Among 16 crystals of three elements, the crystal with a maximum zone-centre phonon frequency without LO shift of 363.1 cm⁻¹, within 20.0 cm⁻¹, was searched for by calculating candidates individually with PET-OMat-S in UPET. The bulk modulus of each candidate, as obtained in earlier calculations, appears in the table below.

| candidate | bulk modulus (GPa) |
|---|---|
| NbCr3C4 (C2/m) | 208 |
| Sc7GaN8 (C2/m) | 194 |
| Co3RuSi8 (R-3m) | 159 |
| Ti2InW (P4/mmm) | 131 |
| AlGa5As6 (Pm) | 61 |
| InAuP2 (P-4m2) | 62 |
| Ru3W3P2 (Pm) | 236 |
| Zn5CuTe6 (P3m1) | 43 |
| ZrFe2Sn2 (I4/mmm) | 106 |
| Ge5Sn2Pb3 (I-4m2) | 40 |
| InNi2Au (P4/mmm) | 143 |
| Fe2CoCu (Pmmm) | 146 |
| TaNbN (P4/nmm) | 248 |
| CdPb4Se5 (I4/mmm) | 42 |
| Ta2Ni5Pd5 (Pmmm) | 188 |
| CaRh2O6 (P-31m) | 90 |

The selection relied on a trend seen in earlier results for crystals of three elements, in which a higher bulk modulus usually accompanies a higher maximum zone-centre phonon frequency without LO shift. We began with Ti2InW, for which the maximum zone-centre phonon frequency without LO shift was calculated to be 282.6 cm⁻¹. Since the value was too low, Fe2CoCu was calculated next, its bulk modulus of 146 GPa being higher. The result was 278.6 cm⁻¹. Fe2CoCu did not follow the expected trend and moved the result away from the target. Since the bulk modulus evidently does not account for everything, further candidates were calculated. With the result below the target, the search moved to Sc7GaN8, whose bulk modulus is higher at 194 GPa, and obtained 633.1 cm⁻¹. A straight line through the last two results places the target at a bulk modulus of about 157 GPa. Of the remaining candidates, Co3RuSi8 (159 GPa) comes closest, and it gave 364.0 cm⁻¹. This crystal thus satisfies the target of 363.1 cm⁻¹ and concludes the search.